We look for a degree of spin polarisation near the Fermi level of 61.4 %, within 2.0 %, among 8 crystals of space group Pmm2. One crystal is calculated at a time. The method is LDA, and the program is FLEUR. The structures used here come from an earlier relaxation with PBE.

Each candidate has a known mean atomic mass. These values are listed here.

| candidate | mean atomic mass (u) |
|---|---|
| MnFeCo2Ni4 | 57.9 |
| FeCo3 | 58.2 |
| Co2Ni2PdPt3 | 115.9 |
| FeNi2Pt | 92.1 |
| FeCoPd2 | 81.9 |
| CoAg2Au | 117.9 |
| Fe2CoNi2Pt3 | 109.2 |
| FeNi2Rh | 69.0 |

Earlier results for crystals of space group Pmm2 show a trend. Those with a higher mean atomic mass mostly have a higher degree of spin polarisation near the Fermi level. This trend guides the choice of candidates.

The first candidate is MnFeCo2Ni4. Its degree of spin polarisation near the Fermi level comes out as 5.0 %. The value falls short of the target. The search moves to a higher mean atomic mass. Fe2CoNi2Pt3 has 109.2 u and gives 45.9 %. The result is below the target. The next candidate should have a higher mean atomic mass. That is CoAg2Au, at 117.9 u, which gives 72.4 %. The last two results, joined by a straight line, suggest a mean atomic mass of about 114.3 u. Co2Ni2PdPt3 is nearest among those left, at 115.9 u. It gives 62.7 %. This matches the target of 61.4 % within the tolerance. The search ends with this crystal.